Tuning the volume per atom of GaBP2 (P-4m2) by varying the biaxial strain in the (001) plane

The aim of this part was to find the biaxial strain in the (001) plane at which the volume per atom of GaBP2 (P-4m2) reached 14.8 Å³, within 0.1 Å³. To answer this, calculations were run with PBEsol in Quantum ESPRESSO 7.5. Calculations could be done only for the settings -3, -2, -1 and 0 %, and no values between or beyond these were available.

The search began at 0 %, with a result of 15.5 Å³. At this point the value was too high. From physics, stretching a crystal usually gives it more volume. Following this, -2 % was run next and gave 15.1 Å³. The last two runs, joined by a straight line, pointed to about -3.5 %. Since the nearest available setting was -3 %, the run was made there. It gave 14.8 Å³. This was within the tolerance of the target, so the search ended.